r2SCAN calculations in GPAW, done one candidate at a time, are used to find which of 11 crystals of space group Pmm2 that contain oxygen has a minimum direct gap within 0.1 eV of 0.8 eV. All calculations start from structures previously relaxed with PBE.

The mean atomic mass of each candidate is already known and is listed below.

```
candidate  mean atomic mass (u)
Mg2ScTaO6                    37
CsInSO                       74
TiSnPb2O6                    68
CaTi2PbO6                    44
ScTaPb2O6                    74
SrTi2PbO6                    49
Ta3NbO10                     57
ZrTiPb2O6                    65
Ca2ScTaO6                    40
HfTiPb2O6                    74
Sr2ScTaO6                    50
```

We can use a trend from earlier results for crystals of space group Pmm2 that contain oxygen: those with a higher mean atomic mass mostly show a smaller minimum direct gap.

The first candidate is SrTi2PbO6, and its minimum direct gap comes out as 3.2 eV. The value is too high. CsInSO, whose mean atomic mass is higher at 74 u, comes next and gives 0.8 eV. This crystal meets the target within the tolerance, and no further candidates need to be checked.